The aim is to find the pressure at which TiWO5 (Pmn2_1) has a band gap of 1.17 eV, to within 0.02 eV. Each trial setting is calculated with r2SCAN using VASP. Runs are available at 0, 5, 10 and 15 GPa and at no other settings.

A first calculation at 0 GPa returns 1.48 eV. With the first run at a limit of the range and its value too high, the remaining choices all lie on one side. The run at 10 GPa yields 1.17 eV. The result is close enough to the target of 1.17 eV, and no further runs are needed.